## Search for the biaxial strain in the (0001) plane at which TiMnO3 (R3c) reaches a target band gap

The biaxial strain in the (0001) plane at which the band gap of TiMnO3 (R3c) equals 0.58 eV within 0.01 eV is sought. Calculations are carried out with PBEsol in GPAW 26.7.0. Calculations can be performed only at -2.4, -1.6, -0.8 and 0 %.

The search is started at −1.6 %, where 0.65 eV is found. As the value exceeds the target and the direction of change is not yet known, a further run at −0.8 % is carried out. It yields 0.73 eV. A straight line through the last two runs reaches the target at about −2.30 %. The nearest available setting, −2.4 %, is used next and gives 0.58 eV. With this result inside the tolerance, the search is complete after three runs.